The target is a mean nearest-neighbour distance of 2.3838 Å, within 0.0400 Å, among 16 crystals of space group R3m. Each candidate is calculated in turn with PBE, using VASP 6.6.1. Each candidate's mean atomic mass, known beforehand, is given in the following table.

| candidate | mean atomic mass (u) |
|---|---|
| CuAgBr2 | 82.81 |
| CsLiTa2O6 | 59.77 |
| KNaPd4O6 | 48.65 |
| Ba3AsPO8 | 49.68 |
| Li2MgGe2Pb | 65.11 |
| SrZrHfSnO6 | 57.20 |
| Y2Pt2BiSb | 149.79 |
| MgGeSbP | 62.42 |
| LaSc2In2N5 | 52.85 |
| ZnHgSeS | 94.25 |
| EuCO3 | 42.39 |
| RbBrO3 | 42.67 |
| In5SbAs2P2 | 90.77 |
| K4BeAsP | 38.76 |
| Al4GaN5 | 24.77 |
| CeO | 78.06 |

In earlier results for crystals of space group R3m, crystals whose mean atomic mass is higher mostly had a larger mean nearest-neighbour distance. The search follows this rule within the family.

1. For CsLiTa2O6, the first candidate, the calculation gives 2.0233 Å.
2. The value is below the target. A candidate with a higher mean atomic mass, In5SbAs2P2 at 90.77 u, gives 2.6419 Å.
3. From a linear estimate the target lies near a mean atomic mass of 77.84 u. Among the candidates left, CeO at 78.06 u is closest. It returns 2.3672 Å.

This crystal matches the target of 2.3838 Å and is the one that was looked for. The search ends after three runs.